The aim is to find the biaxial strain in the (100) plane at which the volume per atom of SiO2 (I-42d) reaches 16.2 Å³, within 0.1 Å³. Calculations with PBEsol in VASP 6.6.1 are used to answer this. The choice is limited to -2.4, -1.2, 0, +1.2 and +2.4 %, because runs were possible only at these settings.

The search begins at +1.2 %, and the result there is 15.8 Å³. Up to this point the value was too low. It is known that stretching a crystal usually gives it more volume, so the search moved to +2.4 % and obtained 16.2 Å³. This meets the target within the tolerance, which ended the search.